**Search among crystals that contain indium for a given formation energy**

Goal: find one of 12 crystals that contain indium with a formation energy of -0.44 eV/atom, within 0.02 eV/atom. Candidates are calculated one by one with PBE+D3(BJ) in GPAW. For all candidates, the mean atomic mass is known in advance:

```
candidate,mean atomic mass (u)
Ga3InSe2S2 (Pm),68.26
In2Te2S (R3m),103.38
AlIn7P8 (P-6m2),67.41
GaInBiF (P6_3mc),103.13
Al2In4Se3S3 (Cm),70.53
ScIn2Bi2As (P-6m2),127.91
GaIn3TeSeS2 (P3m1),85.61
In2SeS (C2/m),85.17
AlGa9In2Se3S9 (P31m),58.73
InSbS3 (C2/m),66.55
In3TeSeS (Cm),97.18
InBi2SbTeSe5 (Cm),117.70
```

For crystals that contain indium, earlier results link the two properties. Those with a higher mean atomic mass mostly have a higher formation energy. The next candidate is chosen on this basis.

We start with AlGa9In2Se3S9. It gives -0.68 eV/atom. Too low. We pick a candidate with a higher mean atomic mass, GaIn3TeSeS2 (85.61 u). The result is -0.50 eV/atom. Linear estimate: a mean atomic mass of about 94.57 u. Nearest remaining candidate: In3TeSeS (97.18 u). Result: -0.44 eV/atom. The search is complete. This is the crystal it was looking for.